The aim is to find the biaxial strain in the (001) plane at which the mean nearest-neighbour distance of MgSn3O4 (Amm2) reaches 2.1060 Å, within 0.0010 Å, using PET-MAD-S 1.6+D3(BJ) calculations in UPET 0.3.1. Runs are possible only at the following settings: -0.8, 0, +0.8 and +1.6 %.

The search begins at 0 %, which gives 2.0888 Å.

The value so far is too low. Because stretching a crystal usually moves its atoms apart, the next run uses +0.8 %, which gives 2.0978 Å.

From the last two runs, a straight line puts the target at about +1.53 %. Closest to that is +1.6 %, with a result of 2.1066 Å.

This lies within the tolerance, so the search ends here.